The runs below search for the biaxial strain in the (0001) plane that gives Cu2AgSn (P-6m2) a volume per atom of 17.47 Å³, allowing 0.03 Å³ either way. They were done with PBEsol in GPAW 26.7.0. The data set contains runs for -1.6, -0.8, 0, +0.8 and +1.6 %, and for no other settings.

At 0 %, the first calculation gives 17.39 Å³. Because stretching a crystal usually gives it more volume, a value that is too low tells us which side to search next. The next setting is +1.6 %, with a result of 17.71 Å³. Since the results at 0 % and +1.6 % lie on either side of the target, a run is made at +0.8 % in between. The result is 17.56 Å³. The results for 0 % and +0.8 % bracket the target of 17.47 Å³. These are neighbouring settings, and neither gives a result inside the tolerance. The best available is 0 %, which gives 17.39 Å³. Drawing a straight line between the two results, the target would be reached at about +0.38 %.